The aim is to find the strain along [110] under uniaxial stress that brings the band gap of ZrO2 (P4_2/nmc) to 5.025 eV, within 0.010 eV. Each run is an mBJ calculation in VASP. Structural relaxation was done beforehand, with PBEsol. For reference, the available settings are 0, +1, +2 and +3 %, and no others.

Starting at +1 %, the calculation gives 4.977 eV. This is too low. One run does not show which way to go, so a second run is made at +2 %. It gives 4.885 eV.

The last step went the wrong way, so the next run is at 0 %, on the other side. It gives 5.032 eV. This lies within the tolerance, so the search ends after three runs.

The table below lists every run described above, in the order in which they were made.

| strain (%) | band gap (eV) |
|---|---|
| 1 | 4.977 |
| 2 | 4.885 |
| 0 | 5.032 |